### Transverse strain of TaNbO5 (Pmn2_1) versus strain along [001] under uniaxial stress: search for a target value

The aim is to find the strain along [001] under uniaxial stress at which the transverse strain of TaNbO5 (Pmn2_1) reaches 0.57 %, within 0.10 %. Calculations with PET-MAD-S 1.6 in UPET are used. Results can be obtained for -3, -1.5, +1.5 and +3 %, but not for intermediate or other settings.

Starting at -3 %, the result is 1.11 %.

The value so far is too high. Since a crystal that is stretched in one direction usually shrinks across it, the next setting is +1.5 %, which gives -0.51 %.

The last two runs, joined by a straight line, point to about -1.5 %. The nearest setting, -1.5 %, gives 0.54 %.

With the target of 0.57 % met within tolerance, no further run is needed. The search took three runs.